# Candidates among antimony-doped crystals that contain selenium for a specified substitution energy

This brief looks among 10 antimony-doped crystals that contain selenium for one with a substitution energy of 2.76 eV, with a tolerance of 0.10 eV. Runs use PBEsol in VASP, one candidate at a time.

Earlier calculations supply the following changes in volume per atom for the candidates.

| candidate | crystal structure | defect | change in volume (%) |
|---|---|---|---|
| Be3CdSe3S | R3m | Sb-doped, cell of 32 atoms | 2.631 |
| PtTeSe | P3m1 | Sb-doped, cell of 27 atoms | -0.181 |
| CdPbTeSe | R3m | Sb-doped, +3% biaxial strain in the (0001) plane, cell of 28 atoms | -0.700 |
| ZnCu2SiSe4 | I-4 | Sb-doped, cell of 32 atoms | 2.891 |
| Mg4Se3S | Pm | Sb-doped, cell of 32 atoms | 2.618 |
| Mg2Zn2Te3Se | Pm | Sb-doped, +2% biaxial strain in the (001) plane, cell of 32 atoms | 0.359 |
| MgSe | rock salt | Sb-doped, cell of 32 atoms | 1.873 |
| Zn6TeSe3S2 | P3m1 | Sb-doped, cell of 36 atoms | 1.131 |
| Mg3TeSeS | P3m1 | Sb-doped, cell of 24 atoms | 1.970 |
| Pb3SeS2 | P-3m1 | Sb-doped, cell of 24 atoms | -0.727 |

Within antimony-doped crystals that contain selenium, earlier results link a larger change in volume per atom to a higher substitution energy in most cases. I let this steer the search. Starting with Sb-doped Pb3SeS2, I obtain 1.18 eV. Since the value falls short, I move to a larger change in volume per atom and choose Sb-doped MgSe (1.873 %). The result is 3.36 eV. Fitting a straight line to the last two results gives a change in volume per atom of about 1.157 %. The nearest candidate left is Sb-doped Zn6TeSe3S2, at 1.131 %, which gives 2.34 eV. After three runs, I find no untried candidate with a change in volume per atom between 1.131 % and 1.873 %, which is the range where the results so far and the search rule place the wanted crystal. The closest result was that of Sb-doped Zn6TeSe3S2, at 2.34 eV.